Calculations with UPET 0.3.1 at the PET-OMAD-S level are employed to determine the share of Al replaced by Ga at which the volume per atom of Al2O3 (R-3c) equals 8.8 Å³ within 0.1 Å³. In practice this question can only be addressed at 0, 25, 50, 75 and 100 %, since these are the only settings at which runs are possible.

A calculation at 50 % provides the starting value of 9.1 Å³.

This value is too high, and since a single run cannot show which direction to take, a second run is made at 75 %, giving 9.4 Å³.

A straight line through the last two runs reaches the target at about 25 %, and the nearest available setting, 25 %, gives 8.8 Å³.

This value is within the tolerance of the target, so no further runs were needed, and the search was complete after three runs.